**Picking a crystal with a given transverse speed of sound from crystals that contain lithium**

This search goes through 11 crystals that contain lithium to find one with a transverse speed of sound of 2.361 km/s, within 0.040 km/s. The transverse speed of sound is calculated for one candidate at a time, using PBE in VASP.

For each candidate the mean atomic mass is already available:

```
candidate   structure  mean atomic mass (u)
NaLiV2O4        P-3m1                 24.48
LiMg2Ga       Heusler                 31.32
LiBeSb       P6_3/mmc                 45.90
Li4PbSe2I2     P4/mmm                 71.86
Na2LiInP2       P-4m2                 38.28
Li2Ag2SO         Immm                 46.28
LiHgO          P4/mmm                 74.51
LiNbMoO6           R3                 32.42
Li3SbS4         P-43m                 33.85
Li4I3Cl         Pm-3m                 55.49
K2LiAlF6        Fm-3m                 22.61
```

Earlier results for crystals that contain lithium show that those with a higher mean atomic mass mostly have a lower transverse speed of sound. We use that to pick the next candidate.

First up is LiNbMoO6, with a transverse speed of sound of 2.303 km/s. Since that falls short, we go for a lower mean atomic mass. NaLiV2O4, with a mean atomic mass of 24.48 u, gives 5.004 km/s. From the last two results, a straight line suggests a mean atomic mass of about 32.25 u. Among the remaining crystals, LiMg2Ga with 31.32 u is closest. It gives 2.760 km/s. We stopped here without a match. Going by the results so far and the rule we searched with, the crystal we want should have a mean atomic mass between 31.32 u and 32.42 u, but none of the untried candidates falls in that range. The closest we got was LiNbMoO6, at 2.303 km/s.